### Share of S replaced by Se required for a target volume per atom in CdZnS2 (P-4m2)

At which share of S replaced by Se does the volume per atom of CdZnS2 (P-4m2) come to 22.14 Å³, within 0.10 Å³? Calculations with Stillinger-Weber in LAMMPS 22 Jul 2025 are used to answer this. Only the following settings can be computed: 0, 25, 50, 75 and 100 %.

The first run, at 50 %, gives 23.69 Å³. This is above the target, and one run does not show which direction lowers it, so a second run is made at 75 %. It gives 24.38 Å³. Reversing direction, the next run is at 25 % and yields 23.01 Å³. Moving further in the same direction to 0 % gives 22.16 Å³. This is within the tolerance, and the search ends here.